### Worked example: which of the elemental crystals has the wanted elastic constant C12

Problem: which of 9 elemental crystals has an elastic constant C12 of 45.9 GPa, within 2.0 GPa? We calculate the elastic constant C12 one candidate at a time, with r2SCAN+D3(BJ) in GPAW.

Before starting, we collect the volume per atom of each candidate. These results come from earlier calculations and appear in the table below.

```
candidate  structure  volume per atom (Å³)
Sr               fcc                55.298
Te            P3_121                33.806
Na               bcc                36.239
Ca               fcc                42.157
Cd               hcp                20.927
Tl               hcp                29.110
As              R-3m                21.583
Li               bcc                20.220
Ag               bcc                17.052
```

For elemental crystals, earlier results link the volume per atom to the elastic constant C12. A larger volume per atom mostly comes with a lower elastic constant C12. The search follows this trend.

The first candidate is Tl. Its elastic constant C12 comes out as 33.9 GPa. The result falls short of the target. The next candidate should have a smaller volume per atom. We take As, whose volume per atom is 21.583 Å³, and obtain 46.0 GPa. The tolerance is met. We have found the crystal after two runs.